In this example we search for a value of the pressure. At that value, the change in volume per atom of ZrHfAl4C5 (R3m) should be −3.006 %, give or take 0.100 %. We use PET-OMAD-S in UPET for every run. Only the following settings can be chosen for a run: 1.5, 3, 4.5 and 6 GPa.

First we try 3 GPa. We obtain −1.552 %. This value is too high. One run does not tell us which way to go. So we make a second run at 4.5 GPa, which gives −2.293 %.

From the last two runs, a linear estimate gives about 5.9 GPa. The nearest available setting is 6 GPa. It yields −3.014 %. The result is close enough to the target of −3.006 %. We can stop the search now.

Every run we made so far appears in the table below. The runs are listed from first to last.

```
pressure (GPa)  change in volume (%)
3                             −1.552
4.5                           −2.293
6                             −3.014
```